Our question is simple to state: what pressure brings the static permittivity of CsKCl2 (R-3m) to 4.9, to within 0.1? Calculations with PBEsol in VASP will tell us. Runs are available at 0, 2, 4 and 6 GPa and at no other settings.

Our starting point is 0 GPa, which gives 5.7. The value from the first run, made at the end of the range, is too high. The remaining settings all lie on one side, so 4 GPa comes next. It yields 4.6.

A linear estimate from the last two runs points to about 2.9 GPa. The nearest setting available is 2 GPa, and there the result is 4.9. We are now close enough to the target of 4.9, and the search is complete after three runs.